Adjusting the pressure to set the band gap of Cs2TiCl6 (Fm-3m)

For Cs2TiCl6 (Fm-3m), we searched for the pressure yielding a band gap of 2.91 eV within 0.01 eV, with each run calculated at the TASK level in GPAW. Prior to these calculations, all structures were relaxed with PBEsol. Runs can be carried out only at 0, 1.5, 3, 4.5 and 6 GPa, with no intermediate settings.

A first calculation at 0 GPa gives a value of 2.97 eV.

With the first run placed at one end of the range of settings and its result too high, all remaining candidates lie on a single side. Among them, 1.5 GPa comes next, and it gives 2.91 eV.

Since this is within the tolerance, the search is complete after two runs.